## Matching a desired maximum zone-centre phonon frequency without LO shift across crystals of space group R-3m

Which of 12 crystals of space group R-3m has a maximum zone-centre phonon frequency without LO shift of 381.0 cm⁻¹, within 20.0 cm⁻¹? The maximum zone-centre phonon frequency without LO shift is determined for one candidate at a time with MACE using MACE-MPA-0. The volume per atom of each candidate is known from earlier calculations and is listed in the following table.

```
candidate,volume per atom (Å³)
YSc4N5,12.187
TiTaSi2,16.317
NaSbS2,23.525
CaZrSb2,28.269
Al4Ge,25.200
Zn2Ga3InO8,11.413
Al4NiHg,17.701
SnPb4Te3S2,31.452
ZnSiN2,8.909
Mg6Sb3As,28.353
KScO2,14.147
Mg6HgS7,18.490
```

Earlier results for crystals of space group R-3m show that those with a larger volume per atom mostly have a lower maximum zone-centre phonon frequency without LO shift, and this trend guided the choice of candidates. Calculated first, YSc4N5 has a maximum zone-centre phonon frequency without LO shift of 628.3 cm⁻¹. Too high a result leads next to NaSbS2, whose volume per atom of 23.525 Å³ is larger, and the calculation gives 234.7 cm⁻¹. Drawing a straight line through the two most recent results places the target at a volume per atom of roughly 19.311 Å³, which leads to Mg6HgS7 (18.490 Å³) and a result of 387.6 cm⁻¹. This crystal is therefore the one that was sought, and the search ended there.